# Search for the thickness of a film with (110) faces at which TiRu (CsCl type) reaches a target density of states near the Fermi level

Which thickness of a film with (110) faces gives TiRu (CsCl type) a density of states near the Fermi level of 0.76 states/eV per atom, within 0.01 states/eV per atom? This is determined with PBE in VASP. No settings other than 6.5, 8.7, 10.9 and 13.1 Å are available for runs.

A first run at 8.7 Å yields 0.74 states/eV per atom. The result lies below the target, and a single run gives no direction. The run at 6.5 Å gives 0.76 states/eV per atom. That is close enough to the target, so the search stops here.